## Controlling the density of TaNb3O8 (Pmmm) with the biaxial strain in the (001) plane

The question here is at which biaxial strain in the (001) plane the density of TaNb3O8 (Pmmm) comes to 6.81 g/cm³, to within 0.01 g/cm³. Calculations with PBEsol in VASP 6.6.1 are used to find it. Only the following settings can be computed: 0, +0.5, +1 and +1.5 %.

We begin at +1 %, which gives 6.86 g/cm³. The result is too high. Physics helps with the next choice here: stretching a crystal usually lowers its density. Following this, we move to +1.5 %, which gives 6.81 g/cm³. Since this falls within the tolerance, the search ends after two runs.